This search finds the strain along [001] under uniaxial stress that gives TiN (rock salt) a volume per atom of 9.36 Å³, within 0.01 Å³. Each run is an rSCAN calculation in VASP. Only the settings -2, -1, 0, +1 and +2 % can be computed.

The first run, at +2 %, gives 9.59 Å³.

The value so far is too high. Since stretching a crystal usually gives it more volume, the next run uses 0 %, which gives 9.47 Å³.

A straight line through the last two runs reaches the target at about -1.8 %. The nearest available setting, -2 %, gives 9.35 Å³.

The value falls within the tolerance, and no further runs are needed.